Which of 11 crystals of three elements reaches a band gap of 5.0 eV, within 0.2 eV? We answer by computing candidates in turn with TASK in VASP. The crystal structures were relaxed beforehand with HSE06+D3.

We list the candidates together with their known mean atomic masses.

| candidate | structure | mean atomic mass (u) |
|---|---|---|
| H3CF | P2_1/c | 6.8 |
| TeH3C4 | P2_1/c | 22.3 |
| AsNF2 | Cmc2_1 | 31.7 |
| ScNbF8 | Amm2 | 29.0 |
| ZnH6C2 | P2_1/c | 10.6 |
| AuCN | R3m | 74.3 |
| Bi4Sb2Se3 | P-3m1 | 146.3 |
| H3SeC4 | P2_1/c | 16.3 |
| Te6H2C7 | P-1 | 56.8 |
| In2TeSe | P-3m1 | 109.1 |
| H4C8N | P-1 | 8.8 |

Among crystals of three elements, those with a higher mean atomic mass mostly have a smaller band gap, according to earlier results. The search uses this trend. We compute ScNbF8 first and obtain 5.5 eV. This exceeds the target. The next candidate has a higher mean atomic mass. We choose AsNF2, with 31.7 u, which yields 4.9 eV. The target, 5.0 eV, is thus met by this crystal. In total the search took two runs.